Setting the density of Ba2SrTi3O9 (Cmmm) by adjustment of pressure

For Ba2SrTi3O9 (Cmmm), the pressure is varied until the calculated density equals 5.744 g/cm³ within 0.030 g/cm³. All runs use MACE-MPA-0 in MACE. Only the following settings can be evaluated: 0, 5, 10 and 20 GPa.

The search begins at 20 GPa, which gives 6.165 g/cm³. At this stage the result is too high. It is known that pressure raises the density. The search therefore moves to 10 GPa, where the value is 5.908 g/cm³. A linear estimate from the last two runs places the target near 3.6 GPa. The run is therefore made at 5 GPa, the closest available setting, and gives 5.765 g/cm³. This is within the tolerance of the target, and the search ends.